We search 12 crystals that contain fluorine for one with a band gap of 10.3 eV to within 0.2 eV. Candidates are calculated one after another using mBJ in VASP 6.6.1. The calculations start from structures that had been relaxed with PBEsol. As a guide, the known values of the mean atomic mass are listed below for each candidate.

```
candidate	structure	mean atomic mass (u)
CaHf2ZnO4F4	Cm	50.2
NiF2	rutile	32.2
Li2TiF6	P4_2/mnm	19.5
KZnF3	cubic perovskite	32.3
KNaMgF4	I4mm	23.2
KMgF3	cubic perovskite	24.1
AlF3	R-3c	21.0
Cs2PdF6	Fm-3m	54.0
CaF2	fluorite	26.0
MgCdF4	Cmmm	35.5
CoF2	rutile	32.3
KHClF	Ima2	23.6
```

Earlier results for crystals that contain fluorine show that those with a higher mean atomic mass mostly have a smaller band gap. This tendency guides the choice among the candidates.

1. The first candidate is KNaMgF4, with a band gap of 10.7 eV.
2. The value exceeds the target, so we turn to a higher mean atomic mass and calculate KMgF3 (24.1 u), which yields 10.8 eV.
3. With KMgF3, the value moves away from the target rather than toward it, showing that the mean atomic mass is not the only factor. The search goes on. Since the result is too high, the next candidate should have a higher mean atomic mass. We choose CaF2, with 26.0 u, and obtain 10.3 eV.

This crystal is therefore the one that was sought, and the search ends after three runs.